## Crystals that contain indium with a given band gap

Among 15 crystals that contain indium, one with a band gap of 1.18 eV within 0.10 eV is sought. mBJ calculations in VASP treat one candidate at a time. Structures used here come from an earlier relaxation with r2SCAN. The mean atomic mass is already known for each candidate:

| candidate | mean atomic mass (u) |
|---|---|
| In4SbP3 (P-43m) | 84.25 |
| AlIn2As3 (Imm2) | 80.23 |
| Al3InSb4 (P-43m) | 85.35 |
| Al5InN6 (Cm) | 27.81 |
| Y6Sc4GaInN12 (C2/m) | 44.41 |
| InAlN2 (Pna2_1) | 42.45 |
| TaInO4 (P2/c) | 59.96 |
| InSb (zinc blende) | 118.29 |
| YAlIn2N4 (P1) | 50.19 |
| MgGaInO4 (R3m) | 38.98 |
| AlInAg2Te4 (I-4) | 108.49 |
| YIn2N3 (C2/c) | 60.09 |
| AlInO3 (R-3) | 37.96 |
| In2O3 (Pbcn) | 55.53 |
| Al2Ga3InN6 (Cm) | 38.50 |

The candidates are crystals that contain indium. Earlier results for crystals that contain indium indicate that a higher mean atomic mass mostly comes with a smaller band gap, and this guides which candidate is tried. Starting with In4SbP3, the calculated band gap is 0.78 eV. The result falls short of the target. Next is AlIn2As3, whose mean atomic mass is lower at 80.23 u, and it gives 1.18 eV. This crystal is the one sought, and the search ends after two runs.